This section searches for the thickness of a film with (110) faces that brings the mean nearest-neighbour distance of TiVSi2Ge2 (F222) to 2.402 Å, to within 0.005 Å, using r2SCAN calculations in the unnamed code. Only the settings 4.1, 6.2, 8.2 and 10.3 Å are available for runs.

At 10.3 Å, the first run yields 2.501 Å. The first run used a setting at one end of the available range, and its result was too high. Only settings on one side of it remain, so the next run uses 6.2 Å, which gives 2.431 Å. The result approached the target but fell short, so the search continues at 4.1 Å, which gives 2.405 Å. This is close enough to the target to fall within the tolerance, and the search finishes with three runs.